I look for a volume per atom of 18.291 Å³, within 0.900 Å³, among 13 crystals that contain thallium. Each candidate is calculated separately with r2SCAN in the unnamed plane-wave code. Each candidate with its known mean atomic mass:

| candidate | structure | mean atomic mass (u) |
|---|---|---|
| LiIn2TlC2 | P-6m2 | 77.50 |
| KTlO | C2/m | 86.49 |
| TlCuTe2 | I-42d | 130.78 |
| TlI | rock salt | 165.64 |
| TlBiS2 | P-6m2 | 119.37 |
| NaLi2TlTe3 | P4/mmm | 89.15 |
| Cs3KTl4O4 | P1 | 109.95 |
| TlCl | rock salt | 119.91 |
| Ti12TlCd2Sn | P-6m2 | 70.14 |
| CsTlSnCl6 | F-43m | 74.30 |
| TlAgTe2 | I-4m2 | 141.86 |
| Mg2GaTl | F-43m | 80.68 |
| Cs4TlCl5 | I4 | 91.33 |

Among crystals that contain thallium, a higher mean atomic mass has mostly gone with a larger volume per atom in earlier results. This guides my choice. First candidate: Cs3KTl4O4. Result: 27.730 Å³. That is above the target. Next is CsTlSnCl6, with a lower mean atomic mass of 74.30 u. Result: 29.909 Å³. CsTlSnCl6 went the wrong way, contrary to the rule of thumb. The mean atomic mass does not decide everything. The search goes on. With the value above the target, the search moved to Ti12TlCd2Sn, a crystal with a lower mean atomic mass (70.14 u), which gives 17.869 Å³. Done: Ti12TlCd2Sn, with 17.869 Å³.